Among 11 crystals that contain nitrogen, a crystal with a density of 13.717 g/cm³ (tolerance 0.400 g/cm³) is sought. Each candidate is calculated separately with vdW-DF-cx in SIESTA. Candidates and their known mean atomic mass:

| candidate | structure | mean atomic mass (u) |
|---|---|---|
| TaW5N6 | P-6m2 | 98.7 |
| TiVN2 | P4/mmm | 31.7 |
| AlGaSbN | P3m1 | 58.1 |
| Hf2NbN3 | Immm | 82.0 |
| CrMoN2 | Pmm2 | 44.0 |
| Hf2N | Pnnm | 123.7 |
| Al2GaInN4 | P-42m | 36.8 |
| VN | rock salt | 32.5 |
| Hf5TaN6 | P2/m | 96.5 |
| MgCN2 | R-3m | 16.1 |
| WMoN2F2 | P-6m2 | 57.6 |

In earlier results for crystals that contain nitrogen, crystals with a higher mean atomic mass mostly also had a higher density, and this is used to direct the search.

1. For Al2GaInN4, the first crystal calculated, the density comes out as 5.078 g/cm³.
2. Since the value falls short of the target, the search moves to a higher mean atomic mass. TaW5N6, at 98.7 u, gives 15.877 g/cm³.
3. A straight line through the last two results puts the target at a mean atomic mass of about 86.3 u. Of the remaining candidates, Hf2NbN3 (82.0 u) comes nearest. It gives 12.077 g/cm³.
4. Linear estimate: target at mean atomic mass ≈ 89.2 u. Nearest remaining candidate: Hf5TaN6, mean atomic mass 96.5 u. Result: 14.074 g/cm³.

This is the crystal that was looked for. No further candidates are examined.